# Choosing strain along [001] under uniaxial stress to set the density of TiAl8CuRh2 (Cmmm)

At which strain along [001] under uniaxial stress does the density of TiAl8CuRh2 (Cmmm) reach 4.097 g/cm³, within 0.007 g/cm³? I answer this with PBE calculations in GPAW. The settings I can compute are limited to -1.5, 0, +1.5 and +3 %.

I start at 0 % and obtain 4.143 g/cm³. My current result is too high, and stretching a crystal usually lowers its density. I therefore chose +1.5 % and obtained 4.096 g/cm³. This result lies within the tolerance of the target, and I stop after two runs. By interpolation, the setting for exactly 4.097 g/cm³ is about +1.47 %.